Among 10 crystals that contain germanium, one was sought whose minimum direct gap came to 4.107 eV, to within 0.100 eV. The candidates were calculated one by one with PBE+D3, using CP2K. Relaxation of the crystal structures had been carried out earlier, with PBE.

The table below lists the mean atomic mass of the candidates, which was known before the search began.

| candidate | mean atomic mass (u) |
|---|---|
| GeSnN2 (Ima2) | 55 |
| GeO2 (P6_222) | 35 |
| Si5GeN8 (Pm) | 23 |
| Si3GeSn2N8 (Pm) | 36 |
| CsGeBr3 (R3m) | 89 |
| Ge2SiN4 (R3m) | 33 |
| Ge2SnN4 (P2_1/m) | 46 |
| SiGeN2O (Cm) | 29 |
| Ge3Sn3N8 (R3) | 49 |
| Cd4SiGeO8 (I-4) | 48 |

In choosing among the candidates, use was made of earlier results for crystals that contain germanium: those with a higher mean atomic mass had mostly shown a smaller minimum direct gap.

For Si3GeSn2N8, the first candidate, the minimum direct gap was 1.984 eV.

The result fell short of the target, and a candidate with a lower mean atomic mass was chosen, Si5GeN8 at 23 u. This gave 4.085 eV.

This result met the target of 4.107 eV within the tolerance, so the crystal sought had been identified after two runs.